For ZrPtSe2S2 (single layer), the task is to tune the biaxial strain in its plane until the film height is 3.12 Å to within 0.01 Å. The calculations were done with GFN1-xTB in tblite. Runs are limited to 0, +0.8, +1.6 and +3.2 %, and no other settings are available.

Starting at 0 %, the result is 3.26 Å. That first value was too high, and because it came from the setting at the edge of the range, there's just one direction left to try. +0.8 % came next and gave 3.19 Å. Going by a straight line through the previous two points, the target should be near +1.60 %. At +1.6 %, the nearest setting on offer, the result is 3.12 Å. That sits within the tolerance of the target, so no further runs are needed. Total: three runs.